The target is a lattice parameter a of 4.09 Å for GaAlSb2 (P-4m2), to within 0.02 Å. Runs with PBEsol in VASP at different values of the share of Sb replaced by As are used to locate it. The available settings for this search are 0, 25, 50, 75 and 100 %, so the answer has to be taken from these alone.

Starting at 50 %, we obtain 4.18 Å. That result is too high. To see which direction lowers it, a second run is made at 25 %, giving 4.26 Å. A straight line through the last two runs reaches the target at about 78 %. The nearest available setting is 75 %, which gives 4.10 Å. The search is therefore complete after three runs.